## Finding the biaxial strain in the (100) plane at which BaEuNi4P4 (C2/m) reaches a target mean nearest-neighbour distance

To locate the biaxial strain in the (100) plane at which BaEuNi4P4 (C2/m) attains a mean nearest-neighbour distance of 2.3944 Å within 0.0009 Å, we performed PBEsol calculations in VASP 6.6.1 at several settings. Runs are available at -1.2, 0, +1.2 and +2.4 % and at no other setting.

We begin at 0 %, where the calculation yields 2.3992 Å. As the current result is too high and stretching a crystal usually moves its atoms apart, the search continues on the side this indicates, with -1.2 %. That run gives 2.3943 Å. With this value inside the tolerance, the search is complete after two runs.